Calculations with r2SCAN in GPAW 26.7.0 are used to find the strain along [001] under uniaxial stress at which the transverse strain of Si3GeSn2 (Imm2) matches −0.47 %, with a tolerance of 0.05 %. Runs were possible at -1.6, -0.8, +0.8 and +1.6 % only, and the discussion below is confined to these settings.

The search begins at −1.6 %, where the result is 0.47 %. At −0.8 %, the calculation gives 0.23 %. This setting was selected because the preceding value was too high and because a crystal that is stretched in one direction usually shrinks across it. Drawing a straight line through the two most recent results, the target would be met at approximately +1.53 %. The calculation is therefore made at +1.6 %, the nearest available setting, and gives −0.44 %. The result agrees with the target of −0.47 % to within the tolerance, so no further runs are required.